# Tuning the lattice parameter a of Al6Se5S (single layer) by share of Al replaced by Ga

Target: a lattice parameter a of 6.4432 Å for Al6Se5S (single layer), within 0.0005 Å. I vary the share of Al replaced by Ga and calculate with PET-MAD-S 1.6+D3(BJ), using UPET. The available settings are 0, 33.3, 66.7, 83.3 and 100 %, and nothing in between.

I start at 83.3 %. It gives 6.4445 Å. The result is too high. With only one point I do not know which way to move, so I run 66.7 %: 6.4504 Å.

The last step moved away from the target. So I try 100 %, on the other side. Result: 6.4433 Å. 100 % meets the target with 6.4433 Å. I needed three runs.